### Band gap of CuBSe2 (I-42d) as a function of strain along [110] under uniaxial stress

This search uses RS-DDH in VASP to find out at which strain along [110] under uniaxial stress the band gap of CuBSe2 (I-42d) comes to 2.34 eV, within 0.01 eV. The structures used here had been relaxed beforehand with a different method, r2SCAN. The available settings are limited to -3, -1.5, 0, +1.5 and +3 %.

First up is -3 %, giving 2.38 eV. Run one used an extreme setting, and its value was too high. That leaves settings on one side only, and 0 % comes next, giving 2.28 eV. Using a straight line through the two latest runs, the estimate is about -1.8 %. The nearest setting available is -1.5 %. Result: 2.34 eV. Close enough to 2.34 eV, so no further runs are needed.